### The pressure at which ScNbO4 (P-4m2) reaches a given minimum direct gap

Goal: the pressure where ScNbO4 (P-4m2)'s minimum direct gap comes to 2.295 eV, within 0.007 eV. Calculations are done with PBE in GPAW. Runs are possible only at 0, 4, 8 and 16 GPa.

Start at 8 GPa. The result is 2.231 eV.

This is below the target. With only one run, the direction is unclear. So we also run at 16 GPa. The result is 2.293 eV. The value lies within the tolerance, so we stop.